### Screening crystals that contain aluminium by longitudinal speed of sound

Of 12 crystals that contain aluminium, one is sought whose longitudinal speed of sound is 7.31 km/s, within 0.10 km/s. Runs use PET-OMAD-S in UPET 0.3.1, one candidate after another.

From earlier calculations, the candidates have the following values of volume per atom.

```
candidate     structure  volume per atom (Å³)
Al3Rh        Cu3Au type                  14.2
AlIn3Sb2As2          C2                  29.8
YAlAg2          Heusler                  19.1
V2AlGaO8            P-1                   9.5
LuYAl6           P4/mmm                  18.5
Al2In3P4N           R3m                  21.2
SrAlSiH            P3m1                  18.4
Ti2TaAl5         P4/mmm                  15.7
Al2InP3            P3m1                  22.0
HfAl3B8          P6/mmm                   8.8
AlGaIn2Sb4          I-4                  31.5
AlGaIn2AsP3          Cm                  23.3
```

Earlier results for crystals that contain aluminium show that those with a larger volume per atom mostly have a lower longitudinal speed of sound. This guides the choice here, though the rule is drawn from crystals that contain aluminium only.

The first candidate is SrAlSiH, with a longitudinal speed of sound of 5.71 km/s.

The result falls short. Choosing a smaller volume per atom leads to V2AlGaO8 (9.5 Å³), which gives 7.58 km/s.

Since the value is too high, Al3Rh is chosen for its larger volume per atom of 14.2 Å³. Its result is 6.16 km/s.

Nothing suitable turned up in three runs. The guiding rule, applied to the results to date, places the volume per atom between 9.5 Å³ and 14.2 Å³. No untested candidate lies in that interval. The closest value was that of V2AlGaO8, at 7.58 km/s.